## Which of the crystals of space group R32 has the wanted band gap

The question here is which of 9 crystals of space group R32 has a band gap of 3.747 eV, within 0.200 eV. The band gap is calculated with PBE in SIESTA, one candidate at a time. The structures used here are not relaxed with the same method. They were relaxed earlier with PBEsol. The following table lists the known mean atomic mass of each candidate.

```
candidate,mean atomic mass (u)
CdSnO3,55.8
ScGaO3,32.5
ScAlO3,24.0
Al3InO6,29.2
BaHfTi2O6,50.8
BaZrAl2O6,37.9
Y2ZrPbO6,57.2
LaAl2BiO6,49.8
Ca6Ti2ZnCoO12,29.7
```

In earlier results for crystals of space group R32, the band gap was mostly smaller when the mean atomic mass was higher. The next candidate is chosen with this in mind.

Starting with BaHfTi2O6, we obtain 0.000 eV. The value lies below the target. The next candidate, ScAlO3, has a lower mean atomic mass of 24.0 u and yields 4.388 eV. A straight line through the last two results puts the target at a mean atomic mass of about 27.9 u. Of the remaining candidates, Al3InO6 comes nearest (29.2 u), and it gives 3.718 eV. This crystal is the one the search was for. It took three runs to find it.